The search here runs through 17 crystals that contain antimony, looking for a minimum direct gap of 0.71 eV within 0.03 eV. Each candidate is calculated in turn with HSEsol, using VASP. The structures themselves come from an earlier relaxation with r2SCAN+D3(BJ).

The mean atomic mass of every candidate is already known and is listed below.

```
candidate	structure	mean atomic mass (u)
BiSbTe3	R3m	142.7
Sc2Sb2Te3Se3	Pm	95.3
BiSbSe3	R3m	113.5
Sb2S3	R-3m	67.9
Bi5SbTe7Se2	P3m1	147.9
BiSb3Te3Se3	R3m	119.4
Sb4Te5Se	C2/m	120.4
BiSb5Te9	Cm	131.1
Sb4Te5Se	Cm	120.4
Sc5SbTe7Se2	P3m1	93.2
InSbSe3	R3m	94.7
Sb4Te5Se	P2/m	120.4
BiSbTe2Se	P2_1/m	133.0
InSbS	C2/m	89.5
InSbTe2S	R3m	104.8
Sb2TeSe2	C2/m	105.8
SbAs5Te7Se2	P3m1	103.2
```

Among crystals that contain antimony, a higher mean atomic mass has mostly gone together with a smaller minimum direct gap in earlier results, and that pattern guides the search.

1. Starting with Sb2TeSe2, the calculation gives 0.26 eV.
2. Below the target, then. Next in line is InSbS, chosen for its lower mean atomic mass of 89.5 u, and it gives 1.81 eV.
3. The last two points suggest, along a straight line, a mean atomic mass near 101.1 u. Among those left, SbAs5Te7Se2 is closest at 103.2 u, and its result is 0.23 eV.
4. A straight line through the last two results puts the target at a mean atomic mass of about 99.0 u. Of the candidates left, Sc2Sb2Te3Se3 comes nearest (95.3 u), and it gives 0.73 eV.

That matches the target of 0.71 eV, so this crystal is the one sought.